We calculate the mean nearest-neighbour distance of TiTaSi4 (F222) with PET-OMat-S in UPET at several values of the biaxial strain in the (010) plane, and stop when it reaches 2.5252 Å within 0.0040 Å. At present the workflow accepts just the settings -2, -1, 0, +1 and +2 %.

We begin with a run at 0 %, which gives 2.5494 Å. The last run leaves the value too high. It is known that stretching a crystal usually moves its atoms apart. Accordingly, the next run takes -2 %, giving 2.5021 Å. The last two runs define a straight line that meets the target at roughly -1.0 %. We take -1 %, the nearest available setting, and obtain 2.5257 Å. The result matches 2.5252 Å within the tolerance, and the search stops after three runs.